**Screening crystals of space group P-43m for a target transverse speed of sound**

Aim: among 11 crystals of space group P-43m, find one with a transverse speed of sound of 1.0 km/s, within 0.2 km/s. Candidates are calculated one by one with PBEsol in the unnamed code. Volume per atom of each candidate, from earlier calculations:

```
candidate    volume per atom (Å³)
TaCu3S4                      20.0
B4PN3                         7.3
MnCd3Te4                     33.0
Hg3PbS4                      27.5
TaCu3Se4                     21.9
MgBe7C4                       7.5
Al4AsP3                      21.0
Ti4Ni3PtGe4                  15.3
In4PN3                       17.7
BeCu3S4                      16.1
Be4Se3O                      13.9
```

Guide for the search: in crystals of space group P-43m, earlier results pair a larger volume per atom mostly with a lower transverse speed of sound.

Starting with Al4AsP3, the transverse speed of sound comes out as 4.0 km/s.

The result is too high. The next candidate is Hg3PbS4, with a larger volume per atom of 27.5 Å³. It gives 1.0 km/s.

That matches the target within tolerance. The search ends with this crystal.